## Target mean nearest-neighbour distance for MgScGaSnN4 (Pm): search over biaxial strain in the (100) plane

The biaxial strain in the (100) plane is sought at which MgScGaSnN4 (Pm) has a mean nearest-neighbour distance of 2.036 Å, to within 0.001 Å. The mean nearest-neighbour distance is calculated with PET-OMAD-S using UPET. Runs can be performed at 0, +1.2, +2.4 and +3.6 %, and at no other setting.

The search starts at 0 %, with a result of 2.015 Å. It is known that stretching a crystal usually moves its atoms apart. As the value was too low, the search moved to +1.2 %, and the result was 2.022 Å. A linear estimate based on the last two runs points to about +3.6 %, and the nearest available setting, +3.6 %, yields 2.036 Å. This meets the target within the tolerance. In total, three runs were needed.